### A screen of crystals of space group P2_1/m that contain silicon for a target minimum optical phonon frequency

The search covers 10 crystals of space group P2_1/m that contain silicon. Its aim is a minimum optical phonon frequency of 28.93 cm⁻¹, within 2.00 cm⁻¹. Each step is one calculation with SevenNet-0 in SevenNet. The table gives the known mean atomic mass for every candidate.

```
candidate   mean atomic mass (u)
TiNbSi4                       42
NiRuSiGe                      65
CoNiSiGe                      55
Ti2CoPtSi2                    68
NiPdSiGe                      66
PtIrSi2                      111
NiPdSi2                       55
CoNi2PtSi4                    60
Pd2SiGe                       78
Pd4Si3Ge                      73
```

The choice of candidate follows a rule for crystals of space group P2_1/m that contain silicon. In earlier results, a higher mean atomic mass mostly came with a lower minimum optical phonon frequency.

1. Candidate one is NiPdSiGe. The calculated value is 67.32 cm⁻¹.
2. This is above the target. The next candidate should have a higher mean atomic mass. The choice is PtIrSi2 (111 u), which gives 29.25 cm⁻¹.

The crystal matches the target within the tolerance. No further candidates are needed.